Calculations with PBEsol in GPAW are used to identify, among 13 crystals of space group P3m1 that contain tin, a crystal with a mean nearest-neighbour distance of 2.43 Å, within 0.01 Å. Candidates are taken one at a time.

The candidates and their known mean atomic mass are listed below.

```json
[
  {"candidate": "Zr4Ge3Sn", "mean atomic mass (u)": 88},
  {"candidate": "CdAu3Sn", "mean atomic mass (u)": 164},
  {"candidate": "Si12Sn3C", "mean atomic mass (u)": 44},
  {"candidate": "V2GeSn", "mean atomic mass (u)": 73},
  {"candidate": "Si5Ge6Sn", "mean atomic mass (u)": 58},
  {"candidate": "CuAuSnBi", "mean atomic mass (u)": 147},
  {"candidate": "Ni4Cu5Sn3", "mean atomic mass (u)": 76},
  {"candidate": "Ge2SnS3", "mean atomic mass (u)": 60},
  {"candidate": "Si6Ge5Sn", "mean atomic mass (u)": 54},
  {"candidate": "Si2GeSn", "mean atomic mass (u)": 62},
  {"candidate": "NiAuSnBi", "mean atomic mass (u)": 146},
  {"candidate": "K2Sn2TeC", "mean atomic mass (u)": 76},
  {"candidate": "InCuAgSn", "mean atomic mass (u)": 101}
]
```

Among crystals of space group P3m1 that contain tin, earlier calculations indicate that those with a higher mean atomic mass generally also have a larger mean nearest-neighbour distance, and the selection was made on this basis.

1. The search begins with CdAu3Sn, which gives 2.77 Å.
2. Since the result is too high, Ni4Cu5Sn3 is chosen next for its lower mean atomic mass of 76 u. Its calculated value is 2.55 Å.
3. The result lies above the target, so Si12Sn3C, whose mean atomic mass is lower at 44 u, is calculated next. It yields 2.25 Å.
4. By a straight line through the last two points, the target corresponds to a mean atomic mass of about 63 u. Si2GeSn, with 62 u, is the closest of the remaining crystals and gives 2.43 Å.

As the result lies within the tolerance, the search ended with this crystal.